## Selecting from crystals that contain molybdenum a crystal with a required density of states at the Fermi level

Out of 12 crystals that contain molybdenum, I looked for one with a density of states at the Fermi level of 0.737 states/eV per atom, within 0.040 states/eV per atom. Each candidate was calculated in turn using PBE in CP2K.

The mean nearest-neighbour distance of each candidate is already known from earlier calculations and is listed in the table below.

\begin{tabular}{lrr}
\hline
candidate & structure & mean nearest-neighbour distance (Å) \\
\hline
LiTa2Mo & Heusler & 2.77 \\
MoS3 & ReO3 type & 2.34 \\
MoSi2 & I4/mmm & 2.61 \\
MoSe3 & ReO3 type & 2.48 \\
TaW2MoCN3 & P3m1 & 2.17 \\
Rb2MoCl6 & Fm-3m & 2.67 \\
TiNbMo2 & Heusler & 2.77 \\
IrMoO6 & P4/mmm & 1.90 \\
MoO3 & ReO3 type & 1.92 \\
WMoC2 & P3m1 & 1.98 \\
TaMo & Cmmm & 2.76 \\
RuMoSi & P-62m & 2.46 \\
\hline
\end{tabular}

Previous results indicate that, for crystals that contain molybdenum, those with a larger mean nearest-neighbour distance tend to have a higher density of states at the Fermi level as well. I used this to select the candidates.

First, TaW2MoCN3 was calculated, and the result is 0.306 states/eV per atom. Since the result is too low, I moved to MoSe3, whose mean nearest-neighbour distance is larger at 2.48 Å, and this gives 0.850 states/eV per atom. The last two results give a linear estimate of about 2.42 Å for the mean nearest-neighbour distance. Among those left, RuMoSi comes nearest at 2.46 Å, and its result is 1.226 states/eV per atom. The rule of thumb does not work for RuMoSi, whose result moved away from the target. The mean nearest-neighbour distance is evidently not the whole story, and the search goes on. Since the result is too high, I moved to MoS3, whose mean nearest-neighbour distance is smaller at 2.34 Å, and this gives 0.739 states/eV per atom. The result is within the tolerance of the target, which means this is the crystal being looked for. The search took four runs.